This section searches for the biaxial strain in the (110) plane that gives RuWMoO9 (P4mm) a volume per atom of 13.57 Å³, with a tolerance of 0.02 Å³. All runs use PBEsol, as implemented in VASP. Calculations are available only at -1, 0, +1 and +2 %.

The search begins at 0 %, with a result of 13.41 Å³.

Given that stretching a crystal usually gives it more volume and that the present value is too low, the next run uses +1 %. Its result is 13.57 Å³. This meets the target of 13.57 Å³ within the tolerance, and no further runs are needed.